The task is to find which of 11 crystals that contain silicon has a density of 10.60 g/cm³, within 0.20 g/cm³. The density is calculated for one candidate at a time with PET-OMat-S in UPET 0.3.1. Known values of the mean atomic mass are available for all candidates and are given in the following table.

| candidate | structure | mean atomic mass (u) |
|---|---|---|
| Pd4Ir4Si5Ge3 | Pm | 97.1 |
| Si3Ge4Sn | P-43m | 61.7 |
| AlFe3Si | Pm-3m | 44.5 |
| SiGeSn2 | R3m | 84.5 |
| CrSi2 | P6_422 | 36.1 |
| HfNb2WSi4 | Pm | 82.6 |
| La2Ni4SiGe3 | Amm2 | 75.9 |
| Si6GeC5 | Pm | 25.1 |
| ZrHf7Si8 | C2 | 97.8 |
| Ir2Si2Ge | I4/mmm | 102.6 |
| VSi | Amm2 | 39.5 |

Earlier results show that for crystals that contain silicon the density is mostly higher when the mean atomic mass is higher. The choice of candidates follows this trend.

For the first candidate, Si3Ge4Sn, the density comes out as 4.32 g/cm³. This is below the target, so a crystal with a higher mean atomic mass is taken next: Ir2Si2Ge, with a mean atomic mass of 102.6 u. It gives 10.49 g/cm³. The result agrees with the target of 10.60 g/cm³ within the tolerance, and this crystal is therefore the one that was sought.